## Biaxial strain in the (0001) plane needed for the target minimum direct gap of HfTiSi2C4 (P3m1)

At which biaxial strain in the (0001) plane does the minimum direct gap of HfTiSi2C4 (P3m1) come to 1.026 eV, within 0.009 eV? We answer this with PBE calculations in GPAW. Calculations can be run at -3, -1.5, 0, +1.5 and +3 % and at no other settings.

At 0 %, the first run gives 1.067 eV. The value is too high. With one run the direction is unknown, so we try -3 %, which gives 0.979 eV. By a straight line through the last two points, the target lies near -1.4 %. At -1.5 %, the closest available, the result is 1.021 eV. This is close enough to the target, and the search ends after three runs.